To find the pressure at which the mean nearest-neighbour distance of SiS2 (P3_221) comes to 2.127 Å (within 0.001 Å), I did a series of PET-OMAD-S calculations with UPET. The setup allows runs at 0, 1.5, 3 and 4.5 GPa, but not at any other setting.

Starting at 3 GPa, the calculation gave 2.130 Å.

With the current value too high, and given that pressure usually brings the atoms closer together, the sensible next step was 4.5 GPa. It produced 2.125 Å. Neither of the adjacent settings 3 GPa and 4.5 GPa gets within the tolerance, although 2.127 Å lies between what they give. The best of them is 4.5 GPa, with 2.125 Å. By linear interpolation the target would be reached at about 3.9 GPa, which is not one of the available settings.